## A target electronic permittivity among crystals of three elements

Of 12 crystals of three elements, one is sought whose electronic permittivity is 6.529, within 0.200. Runs use r2SCAN in the unnamed plane-wave code, one candidate after another. The table lists the minimum direct gap for each candidate, taken from earlier calculations.

<table>
<tr><th>candidate</th><th>structure</th><th>minimum direct gap (eV)</th></tr>
<tr><td>GeSiC2</td><td>P3m1</td><td>4.17</td></tr>
<tr><td>SrCa2As2</td><td>P-3m1</td><td>2.30</td></tr>
<tr><td>PbZrO3</td><td>P4mm</td><td>3.08</td></tr>
<tr><td>LaYO3</td><td>C2/m</td><td>4.39</td></tr>
<tr><td>Cs2SiF6</td><td>Fm-3m</td><td>8.09</td></tr>
<tr><td>CdCO3</td><td>R-3c</td><td>4.40</td></tr>
<tr><td>AlGa5N6</td><td>P3m1</td><td>2.61</td></tr>
<tr><td>MgTa2O6</td><td>C2/m</td><td>5.03</td></tr>
<tr><td>TiGeO4</td><td>I-4m2</td><td>3.06</td></tr>
<tr><td>PbZrO3</td><td>cubic perovskite</td><td>2.88</td></tr>
<tr><td>RbLaS2</td><td>R-3m</td><td>3.22</td></tr>
<tr><td>CaHfF6</td><td>Fm-3m</td><td>8.25</td></tr>
</table>

In earlier results for crystals of three elements, the electronic permittivity was mostly lower where the minimum direct gap was larger. This rule, limited to crystals of three elements, informs the selection.

For PbZrO3 (P4mm), the first candidate, the electronic permittivity is 5.552. That is too low, so next comes a crystal with a smaller minimum direct gap: SrCa2As2, at 2.30 eV. It gives 6.425. The crystal matches the target of 6.529, so no further crystals need checking.